The target was a reflectance at 589 nm of 29.7 % for Ga2TeSeS (Cc), with a tolerance of 0.3 %, and the setting to find was the share of Ga replaced by Al. All runs used PBEsol in GPAW 26.7.0. Runs were possible at 0, 25, 50, 75 and 100 % and at no other settings.

At 0 %, the first result was 30.7 %. The result from the first run, made at an end setting, was too high. Because no setting existed past that end, the search could only continue in one direction, and 25 % gave 29.8 %. That was within the tolerance of the target, so the search stopped there.